The target is a band gap of 4.10 eV for Al5GaN6 (P31m), within 0.02 eV. To find the biaxial strain in the (10-10) plane that gives it, runs with PBE+D3(BJ) in CP2K were made. With LDA, the crystal structures had been relaxed prior to the calculations reported here. At present, runs can be set up at -1, 0, +1 and +2 % only.

A first run at 0 % results in 4.03 eV.

The result falls short of the target. To find which way to move, a second run is made at −1 %, with 4.10 eV. With this, the search is complete after two runs.